Finding the biaxial strain in its plane at which BiSbTe2Se (single layer) reaches a chosen minimum direct gap

Using FLEUR with WC, several runs were made to find the biaxial strain in its plane at which BiSbTe2Se (single layer) has a minimum direct gap of 1.026 eV, allowing a difference of 0.007 eV. A separate method, PBEsol, was used to relax the crystal structures before these calculations were made. No settings other than 0, +1, +2 and +4 % can be used in the calculations.

The search starts at +2 %, where the result is 0.953 eV. Because the result is too low and the direction is not yet known, a second run is made at +1 %. This gives 0.986 eV. Drawing a straight line through the last two results puts the target at about -0.2 %. The closest available setting is 0 %, and there the value is 1.023 eV. This meets the target of 1.026 eV within the tolerance, and the search ends.